## Finding a crystal with a given maximum zone-centre phonon frequency without LO shift among crystals of space group P-4m2 that contain platinum

I wanted to find which of 10 crystals of space group P-4m2 that contain platinum has a maximum zone-centre phonon frequency without LO shift of 225.44 cm⁻¹, within 3.00 cm⁻¹, calculating the maximum zone-centre phonon frequency without LO shift for one candidate at a time with EAM in LAMMPS 22 Jul 2025. For each candidate, the bulk modulus from earlier calculations is as follows.

| candidate | bulk modulus (GPa) |
|---|---|
| TiFeNi3Pt3 | 193.4 |
| Co3Pd3PtW | 224.2 |
| Fe3Pd3Pt2 | 214.7 |
| Fe3Co2Pt7 | 242.0 |
| FeCo3Pt4 | 223.1 |
| Co3Ni3Pt2 | 200.2 |
| FeCo2Ni4Pt | 181.4 |
| FeCo3Ni3Pt | 178.6 |
| Fe2Co3Pt3 | 202.6 |
| Cu7Ag2Pt3 | 135.5 |

Among crystals of space group P-4m2 that contain platinum, earlier results indicate that a higher bulk modulus usually comes with a lower maximum zone-centre phonon frequency without LO shift. This tells me which candidate to try.

Starting candidate: Fe2Co3Pt3, result 259.06 cm⁻¹.

The result is above the target. Next came Fe3Co2Pt7, with a higher bulk modulus of 242.0 GPa, which gave 227.11 cm⁻¹.

With this result inside the tolerance, I have found the crystal, after two runs.